## A crystal with the wanted defect formation energy among point defects in crystals that contain cadmium

The question was which of these 10 point defects in crystals that contain cadmium has a defect formation energy of 4.469 eV, give or take 0.200 eV. I ran the candidates one by one with r2SCAN+D3(BJ)-ATM in the unnamed plane-wave code.

Earlier calculations give the maximum shift of a host atom for each candidate:

| candidate | crystal structure | defect | max. shift of a host atom (Å) |
|---|---|---|---|
| CdHg2Te2Se | P3m1 | Cd vacancy, cell of 23 atoms | 0.329 |
| Al4CdP4Se | R3m | P-on-Al antisite (site 1 of 4), cell of 40 atoms | 0.129 |
| Zn2Cd3Te3S2 | R3m | H interstitial, cell of 31 atoms | 0.613 |
| Be4CdSe2S3 | R3m | O interstitial, cell of 41 atoms | 0.421 |
| BeCd3Se2S2 | Cmm2 | F interstitial, cell of 33 atoms | 2.049 |
| Cd2Hg2Te3Se | R3m | Te-on-Hg antisite (next to 3 Se and 1 Te), cell of 32 atoms | 0.250 |
| Mg2ZnCdO4 | Pmm2 | O vacancy (site 2 of 4), cell of 31 atoms | 0.353 |
| CdO | P4_2/mnm | O interstitial, cell of 33 atoms | 0.861 |
| BaCdPF | P4/nmm | F vacancy, cell of 31 atoms | 0.104 |
| CdS | zinc blende | H interstitial, cell of 33 atoms | 0.371 |

Among point defects in crystals that contain cadmium, a larger maximum shift of a host atom mostly goes with a lower defect formation energy. That guides the choice here. The first run was for the H interstitial in CdS. It gave a defect formation energy of 2.077 eV. The result was below the target. So I went to a smaller maximum shift of a host atom and chose the P-on-Al antisite in Al4CdP4Se (0.129 Å). That gave 3.284 eV. Too low. Next was the F vacancy in BaCdPF, with a smaller maximum shift of a host atom of 0.104 Å. The result was 6.756 eV. I stopped the search after three runs. We were aiming at 4.469 eV, and the crystal did not turn up. From the results and the search rule, its maximum shift of a host atom should be between 0.104 Å and 0.129 Å. There is no untried candidate in that range. The nearest result was for the P-on-Al antisite in Al4CdP4Se, at 3.284 eV.